Which pressure brings the mean nearest-neighbour distance of Lu2AlAuSe5 (P3m1) to 2.6812 Å, within 0.0008 Å? Calculations with rev-vdW-DF2, done in VASP, settle this. Runs are possible only at 0, 0.5, 1 and 2 GPa.

At 0 GPa, the first run gives 2.6871 Å.

The value is too high. We know that pressure usually brings the atoms closer together. So we move to 1 GPa. The result is 2.6785 Å.

The last two runs define a straight line. It meets the target near 0.69 GPa. The closest setting is 0.5 GPa, which gives 2.6827 Å.

Between 0.5 GPa and 1 GPa there is no further setting. The target 2.6812 Å lies between their results. Neither is within the tolerance. We report 0.5 GPa as the closest, with 2.6827 Å. A straight line through the two results gives about 0.68 GPa.